**Searching films with (001) faces for a chosen ionisation energy**

Here are 14 films with (001) faces. We want one whose ionisation energy comes to 5.02 eV, within 0.10 eV. Candidates are calculated one after another with r2SCAN+rVV10 in VASP. The crystal structures were relaxed beforehand with PBEsol.

Each candidate's band gap is already known from past calculations. The table gathers them in one place.

| candidate | crystal structure | film | band gap (eV) |
|---|---|---|---|
| LaTaO4(001) | P2_1/c | 11.5 Å | 4.3 |
| AlN(001) | – | 10 Å, Al at the surface | 3.8 |
| BaLaYHfO6(001) | – | 9 Å, Y at the surface | 3.7 |
| Al3In2N5(001) | – | 10 Å, In at the surface | 0.4 |
| LuNbO4(001) | P2/c | 7.8 Å | 3.9 |
| PbS(001) | rock salt | 17.7 Å | 1.2 |
| TiGe2O6(001) | C2 | 17.3 Å | 4.2 |
| MgZnO2(001) | I4_1/amd | 10.6 Å | 1.9 |
| TiO2(001) | Pbcn | 12.2 Å | 2.8 |
| BaLaScHfO6(001) | – | 9 Å, Sc at the surface | 4.1 |
| BaLa2HfO6(001) | – | 9 Å, La at the surface | 3.4 |
| Sc4InN5(001) | I4/m | 4.5 Å | 1.9 |
| TaSeN(001) | P2_1/c | 5.6 Å | 0.5 |
| Ge(001) | diamond | 10.0 Å, H-capped | 1.5 |

In earlier results for films with (001) faces, those with a larger band gap mostly had a higher ionisation energy. This rule shapes which candidate comes next. We start with PbS(001). The calculation gives 4.51 eV. This is below the target. A candidate with a larger band gap should help, and MgZnO2(001) has one, at 1.9 eV. Its result is 4.66 eV. Following a straight line through the last two points leads to a band gap of about 3.6 eV. Among the remaining crystals, BaLaYHfO6(001) is closest, at 3.7 eV. It yields 5.00 eV. This crystal matches 5.02 eV closely enough. The search is over.